At which share of Si replaced by Sn does the longitudinal speed of sound of SiC (zinc blende) reach 12.05 km/s, within 0.30 km/s? Calculations with LDA in GPAW answer this. At settings other than 0, 25, 50, 75 and 100 %, no runs can be done.

Starting at 75 % yields 6.91 km/s. That is too low, and one run does not show which way to go, so a second run follows at 25 %. It gives 9.45 km/s. Not yet far enough. At 0 %, further along, the value is 12.21 km/s. This falls within the tolerance, so the search for 12.05 km/s ends with three runs. Exactly 12.05 km/s would correspond, by interpolation, to about 1.4 %.

The table gives every run in order of execution.

```
share replaced (%)  longitudinal speed of sound (km/s)
75                                                6.91
25                                                9.45
0                                                12.21
```